The question is this. At which pressure does the volume per atom of LiNbO3 (R3c) reach 10.981 Å³, within 0.030 Å³? Calculations with PBE in SIESTA will answer it. Only the settings 0, 1.5, 3 and 6 GPa can be computed. Values between them are not available.

A first calculation at 3 GPa yields 10.669 Å³. The current value is too low. We recall that pressure lowers the volume per atom. This points to 0 GPa as the next setting, and the calculation gives 10.969 Å³. The result is close enough to 10.981 Å³. The search is complete after two runs.